For Zr2Hf3O10 (R-3m), the biaxial strain in the (10-10) plane is varied until the density is within 0.02 g/cm³ of 8.88 g/cm³. All runs use PBEsol in VASP. The permitted settings are 0, +1.5, +3 and +4.5 %. No other values can be requested.

Starting value: 9.12 g/cm³ at 0 %. Value so far: too high. Physically, stretching a crystal usually lowers its density. The search therefore moves to +3 %, with the result 8.87 g/cm³. This value meets the target within the tolerance, and the search is finished after two runs.